At which pressure does Y3AlO6 (R3) attain a lattice parameter a of 5.5030 Å, within 0.0030 Å? MACE-MPA-0 calculations in MACE 0.3.16 address this. Within this study, simulations are restricted to 0, 3, 6, 9 and 12 GPa.

The first run, at 12 GPa, gives 5.4936 Å. At this stage the result is too low. It is known that pressure usually shortens the lattice parameters. The search therefore moves to 6 GPa, which yields 5.5287 Å. A straight line through the last two runs reaches the target near 10.4 GPa. The nearest available setting, 9 GPa, gives 5.5096 Å. The search ends without a match. Results for 9 GPa and 12 GPa, which are adjacent settings, bracket the target of 5.5030 Å, but both fall outside the tolerance. Of the two, 9 GPa comes closest at 5.5096 Å. Linear interpolation places the target near 10.2 GPa.

The table below collects every run reported here, ordered as carried out.

| pressure (GPa) | a (Å) |
|---|---|
| 12 | 5.4936 |
| 6 | 5.5287 |
| 9 | 5.5096 |